### Mean nearest-neighbour distance of Hf4Te3Se2S3 (single layer) as a function of biaxial strain in its plane

Which biaxial strain in its plane gives Hf4Te3Se2S3 (single layer) a mean nearest-neighbour distance of 2.644 Å, within 0.001 Å? Runs with PBE in GPAW settle it. The available settings are -2, -1, 0, +1 and +2 %, and no others can be run.

A run at +2 % yields 2.665 Å. +1 % comes next, because stretching a crystal usually moves its atoms apart and the value so far is too high. It gives 2.658 Å. A linear estimate from the last two runs puts the target near -1.0 %. The closest setting, -1 %, gives 2.646 Å. The last step moved toward the target but fell short. A run further on, at -2 %, gives 2.640 Å. The search ends without a match. The target of 2.644 Å falls between the results for -2 % and -1 %, which are adjacent settings, and both miss the tolerance. -1 % comes closest at 2.646 Å. Linear interpolation puts the target near -1.3 %.